Goal: find the pressure at which the lattice parameter c of ScInN2 (R-3m) reaches 15.567 Å, within 0.008 Å. Calculated with PBEsol in VASP. We can compute at 0, 2, 4 and 6 GPa and at no other settings.

Initial setting 2 GPa. Got 15.513 Å. The result is too low. From physics, pressure usually shortens the lattice parameters. So the search goes to 0 GPa. It gives 15.569 Å. The result is within the tolerance. The search is finished after two runs.